Choosing the pressure for Rb2Sn2I3Cl3 (Pmmm) to reach a set lattice parameter c

Which pressure gives Rb2Sn2I3Cl3 (Pmmm) a lattice parameter c of 12.56 Å, within 0.02 Å? To find out, we ran PET-OMat-S calculations in UPET at several settings. The available settings for this search are 0, 0.5, 1 and 2 GPa, so the answer has to be taken from these alone.

At 0 GPa, the starting point, the result is 12.67 Å. With the value too high, the choice of the next setting follows from the fact that pressure usually shortens the lattice parameters. Accordingly, 1 GPa is tried next, and it yields 12.44 Å. From a straight line through the latest two values, the target falls at roughly 0.48 GPa. Running the nearest setting, 0.5 GPa, gives 12.55 Å. This is within the tolerance of the target, so the search ends here.

The table below lists all runs described above, in the order in which they were made.

| pressure (GPa) | c (Å) |
|---|---|
| 0 | 12.67 |
| 1 | 12.44 |
| 0.5 | 12.55 |